Screening of crystals that contain oxygen for a specified effective electron mass

The aim was to find, among 8 crystals that contain oxygen, a crystal whose effective electron mass equals 0.277 mₑ to within 0.007 mₑ. Each candidate was calculated in turn using PBE in FLEUR MaX-R8.1. The geometries were taken from earlier relaxations performed with rev-vdW-DF2. Earlier calculations provide the minimum direct gap of each candidate. These are collected in the following table.

```
candidate,minimum direct gap (eV)
SnPbO2 (P4mm),1.9
BaSnO2 (P4mm),1.3
GePbO2 (P4/nmm),1.7
MgGeO2 (P4/nmm),1.0
CdSn3O4 (C2/m),1.1
GeSnO2 (P4mm),1.9
SrSnO2 (P4mm),1.3
GePbO2 (P4mm),1.9
```

For crystals that contain oxygen, previous calculations indicate that those with a larger minimum direct gap mostly have a smaller effective electron mass, and the next candidate was chosen on this basis. The first candidate, BaSnO2, gave an effective electron mass of 0.450 mₑ. To lower the value, a candidate with a larger minimum direct gap was selected. SnPbO2, with 1.9 eV, gave 0.282 mₑ. This crystal thus satisfies the target of 0.277 mₑ and concludes the search.